### Which share of Si replaced by Ge gives Si3Sn (Fmm2) the wanted density

This search looks for the share of Si replaced by Ge at which the density of Si3Sn (Fmm2) comes to 4.0 g/cm³, within 0.1 g/cm³, using PET-OMAD-S in UPET 0.3.1. The available runs cover 0, 33.3, 66.7 and 100 % and no other settings.

The search begins at 0 %, with a result of 3.4 g/cm³.
The first run uses a setting at the end of the available range and gives a value that is too low. Only settings on one side remain, so the next run uses 66.7 %, which gives 4.6 g/cm³.
A straight line through the two latest results meets the target near 33 %, so the next run uses 33.3 % and returns 4.1 g/cm³.
The result matches the target of 4.0 g/cm³ within the tolerance, and the search stops after three runs.